### Which of the sheets that contain tellurium reaches the wanted minimum direct gap?

Among 11 sheets that contain tellurium, we look for a minimum direct gap of 0.66 eV within 0.04 eV, running LDA calculations in GPAW 26.7.0 for one candidate at a time. The following table collects the mean nearest-neighbour distance of the candidates from earlier calculations.

```
candidate	form	mean nearest-neighbour distance (Å)
In4Te2SeS	single layer	2.6174
GeBi2Te4	single layer	2.9751
In4TeSeS2	single layer	2.5489
In4TeSe2S	single layer	2.5915
Sc2SnTe4	single layer	2.8942
WTeS	turned 180°, S over a hollow	2.4952
GeSb2Te2Se2	single layer	2.8150
BiSb3Te6	single layer	2.9804
Mo2TeS3	single layer	2.4226
GaInTe2	turned 180°, Te over In	2.6438
Bi2Te2Se	turned 180°, Te over Bi	3.0158
```

Earlier results for sheets that contain tellurium show that those with a larger mean nearest-neighbour distance mostly have a smaller minimum direct gap, and this guides the choice.

The search begins with In4Te2SeS. Its minimum direct gap is 1.45 eV. We are above the target and move to a larger mean nearest-neighbour distance: Bi2Te2Se, at 3.0158 Å, yields 0.55 eV. By linear estimate from the last two results, the target lies near a mean nearest-neighbour distance of 2.9671 Å. The closest remaining candidate, GeBi2Te4 at 2.9751 Å, gives 0.66 eV. This crystal is the one the search looks for, so it ends here.